The aim is to find the biaxial strain in the (111) plane at which the phonon-limited electron mobility at 300 K of ZnSe (zinc blende) reaches 807.86 cm²/(V s), within 4.00 cm²/(V s). Calculations with PBEsol in Quantum ESPRESSO answer this. For the mobility, the bands were fitted to HSE06 in VASP, and the electron–phonon couplings come from a GGA in Quantum ESPRESSO. Calculations could be carried out at -2, -1, 0, +1 and +2 % and at no other settings.

We begin at +1 %. The result is 768.13 cm²/(V s). The target is higher than this. A second point at +2 % is taken to find the direction. It returns 738.26 cm²/(V s). Fitting a straight line to the last two runs points to about -0.3 %. We take 0 % as the nearest option. The result is 799.41 cm²/(V s). The target has not yet been reached in this direction. We go on to -1 %. The result is 809.67 cm²/(V s). The result falls within the tolerance. In total, the search took four runs.